The search is among 10 crystals that contain aluminium. The target is a minimum optical phonon frequency of 84 cm⁻¹, within 2 cm⁻¹. Calculations are made singly, with PET-OMat-S+D3(BJ) in UPET 0.3.1.

Earlier work provides bulk modulus for each candidate, as listed in the following table.

| candidate | structure | bulk modulus (GPa) |
|---|---|---|
| Al2GaSbAs2 | P3m1 | 62 |
| Al4TeSe2S | R3m | 28 |
| AlGaIn3Sb5 | Cm | 45 |
| Al3Ga5Sb6As2 | Pm | 54 |
| Al2AsP | Pmn2_1 | 81 |
| NbAlO4 | I-4m2 | 173 |
| Al3Ga2As3P2 | Imm2 | 76 |
| Al5Sb2P3 | I-4m2 | 71 |
| AlInCu2O4 | R-3m | 145 |
| AlGaIn2P4 | P-4m2 | 74 |

The choice is guided by earlier results for crystals that contain aluminium. In these, a higher bulk modulus mostly went with a higher minimum optical phonon frequency. The search begins with NbAlO4. It gives 168 cm⁻¹. The result is too high. A lower bulk modulus is therefore sought. Al2AsP is chosen (81 GPa), and it gives 83 cm⁻¹. With this crystal, the search is complete after two runs.